Which pressure brings the density of HfPbSO2 (P4/mmm) to 9.054 g/cm³ within 0.040 g/cm³? PET-MAD-S 1.6 runs in UPET decide it. The settings are limited to 0, 3, 6, 9 and 12 GPa.

At 6 GPa the result is 8.977 g/cm³.
The result so far is too low, and pressure raises the density. 9 GPa is therefore next and gives 9.156 g/cm³.
No match. The target of 9.054 g/cm³ sits between the results for the adjacent settings 6 GPa and 9 GPa, both outside tolerance. 6 GPa is closest with 8.977 g/cm³. A straight line between the two results meets the target at roughly 7.3 GPa.